Using PBEsol in VASP, we look for the biaxial strain in the (0001) plane that gives Mg3Te2Se (P3m1) an in-plane stress of −0.53 GPa, within 0.07 GPa. Only a discrete set of settings can be examined here, namely -1, -0.5, +0.5 and +1 %.

At +1 %, the starting point, the result is 0.66 GPa.
It helps here to recall that more stretching needs more tensile stress. The value obtained so far is too high, so the next run uses +0.5 %, on the side this indicates, and yields 0.33 GPa.
A straight line through the last two runs reaches the target at about −0.80 %. The nearest setting available is −1 %, which gives −0.69 GPa.
Since the target falls between the results at −1 % and +0.5 %, we choose −0.5 %, which lies between them, and obtain −0.34 GPa.
No available setting reaches −0.53 GPa within the tolerance. The target lies between the results for the neighbouring settings −1 % and −0.5 %, but neither result is close enough. The closer of the two is −1 %, with −0.69 GPa. A straight line between the two results reaches the target at about −0.77 %.